The target was a linear thermal expansion coefficient at 300 K of 13.7 ×10⁻⁶/K, within 0.4 ×10⁻⁶/K, and the candidates were 12 crystals of space group I4/mmm. I calculated them one at a time with PET-OMAD-S in UPET.

For each candidate, the bulk modulus from earlier calculations is shown in the table.

| candidate | bulk modulus (GPa) |
|---|---|
| CaPd2Si2 | 109 |
| LaCo2Si2 | 126 |
| HfTi2C3 | 242 |
| SrCo2Si2 | 88 |
| BePd2 | 184 |
| Sc3AlN4 | 214 |
| Ca2As | 41 |
| CaPd2Ge2 | 92 |
| HfAu2 | 164 |
| Sc3GaN4 | 200 |
| Zr2TaC3 | 235 |
| LuCu2Si2 | 118 |

In earlier results for crystals of space group I4/mmm, the linear thermal expansion coefficient at 300 K was mostly smaller when the bulk modulus was higher, which I used to pick the next candidate.

The search began with HfTi2C3, for which I got 5.6 ×10⁻⁶/K.

Too low, so I moved to a lower bulk modulus and tried LaCo2Si2, whose bulk modulus is 126 GPa. The result was 13.8 ×10⁻⁶/K.

The result was within the tolerance, so the search among the crystals ended here after two runs.